Finding the biaxial strain in the (001) plane that sets the mean nearest-neighbour distance of Ru3WO8 (P2/m)

At what biaxial strain in the (001) plane does the mean nearest-neighbour distance of Ru3WO8 (P2/m) reach 1.9439 Å, to within 0.0006 Å? We answer this with calculations using r2SCAN in VASP 6.6.1. The calculations can be carried out only at the following settings: 0, +1.5, +3 and +4.5 %.

At 0 % the calculation gives 1.9317 Å.

As the current value is too low and stretching a crystal usually moves its atoms apart, the search moves to +3 %. This gives 1.9393 Å.

A straight line through the last two runs reaches the target at about +4.8 %. The nearest available setting is +4.5 %, which gives 1.9439 Å.

The value is now close enough to 1.9439 Å, and no further runs are needed.